**Finding the pressure at which Hg4SiPbP4 (Amm2) reaches a target change in volume per atom**

In this exercise, we look for the pressure at which Hg4SiPbP4 (Amm2) has a change in volume per atom of -16.722 %, to within 0.500 %. The calculations use PBEsol in Quantum ESPRESSO. Keep in mind that runs exist for 1, 2, 3 and 4 GPa only.

At 2 GPa, the first calculation gives -9.870 %.

That is too high. One run does not show which way to go, so the second run is at 1 GPa. It gives -2.737 %.

Drawing a straight line through the last two results, we expect the target at about 3.0 GPa. We run at the closest available setting, 3 GPa, and get -15.409 %.

That moved toward the target, but not far enough. The next run is further on, at 4 GPa, and gives -16.554 %.

That meets the target of -16.722 % within the tolerance, and the search ends.